The question here is which of 8 crystals with the fcc structure has a Drude plasma energy of 9.213 eV, to within 0.100 eV. I calculated the Drude plasma energy of the candidates one after another with optB86b-vdW, using VASP 6.6.1. The following table gives the previously calculated Fermi velocity for each candidate.

| candidate | mean Fermi velocity (×10⁵ m/s) |
|---|---|
| Li | 7.980 |
| Ir | 7.775 |
| Hf | 4.724 |
| Ag | 14.101 |
| Ti | 3.514 |
| Cu | 11.087 |
| Zr | 4.977 |
| Pb | 13.861 |

The choice of candidates was guided by earlier results for crystals with the fcc structure, in which a higher Fermi velocity was mostly accompanied by a higher Drude plasma energy.

The first candidate was Ti, for which I obtained a Drude plasma energy of 5.959 eV. This is too low, so I turned to a crystal with a higher Fermi velocity: Cu, whose Fermi velocity is 11.087 ×10⁵ m/s. It gave 9.064 eV. The result lies below the target, which calls for a higher Fermi velocity. I took Pb, at 13.861 ×10⁵ m/s, and its calculation gave 9.235 eV. This agrees with 9.213 eV within the tolerance, so no further candidates needed to be examined.